Among 14 crystals of three elements, one with a maximum zone-centre phonon frequency without LO shift of 293.5 cm⁻¹ ± 30.0 cm⁻¹ is to be found. PET-MAD-S 1.6 calculations in UPET 0.3.1 are made for one candidate at a time. For reference, mean nearest-neighbour distance is listed below for all candidates, taken from calculations made earlier.

```json
[
  {"candidate": "Mg4V2O9", "structure": "P-3c1", "mean nearest-neighbour distance (Å)": 1.8785},
  {"candidate": "RbLiAu2", "structure": "P4/mmm", "mean nearest-neighbour distance (Å)": 2.9656},
  {"candidate": "Cd3Te2Se", "structure": "P3m1", "mean nearest-neighbour distance (Å)": 2.7476},
  {"candidate": "NaLiCl2", "structure": "P4/mmm", "mean nearest-neighbour distance (Å)": 2.6953},
  {"candidate": "Nb3Al3C5", "structure": "P6_3/mmc", "mean nearest-neighbour distance (Å)": 2.0849},
  {"candidate": "LiIn2Ge", "structure": "Heusler", "mean nearest-neighbour distance (Å)": 3.0480},
  {"candidate": "Si2Ge3Pb5", "structure": "Cm", "mean nearest-neighbour distance (Å)": 2.6314},
  {"candidate": "BeAgAs", "structure": "P6_3/mmc", "mean nearest-neighbour distance (Å)": 2.4592},
  {"candidate": "VPdGe", "structure": "P4/nmm", "mean nearest-neighbour distance (Å)": 2.5556},
  {"candidate": "Cd2Bi2O7", "structure": "C2/m", "mean nearest-neighbour distance (Å)": 2.0527},
  {"candidate": "Ge2Pb9C", "structure": "P3m1", "mean nearest-neighbour distance (Å)": 2.7064},
  {"candidate": "K6BiSb", "structure": "P-6m2", "mean nearest-neighbour distance (Å)": 3.5654},
  {"candidate": "Ta6CN2", "structure": "P312", "mean nearest-neighbour distance (Å)": 2.1612},
  {"candidate": "GaB3P4", "structure": "Cm", "mean nearest-neighbour distance (Å)": 2.0061}
]
```

Previous calculations on crystals of three elements mostly show a lower maximum zone-centre phonon frequency without LO shift for those with a larger mean nearest-neighbour distance. The search was guided accordingly.

First, K6BiSb is tried, giving 132.9 cm⁻¹.

With the result below the target, LiIn2Ge is calculated next, as its mean nearest-neighbour distance of 3.0480 Å is smaller. This yields 211.6 cm⁻¹.

Following a straight line through the last two results, a mean nearest-neighbour distance of about 2.5096 Å should fit. VPdGe, with 2.5556 Å, is the nearest remaining and gives 301.9 cm⁻¹.

This crystal matches the target of 293.5 cm⁻¹ within the tolerance and is taken as the result of the search.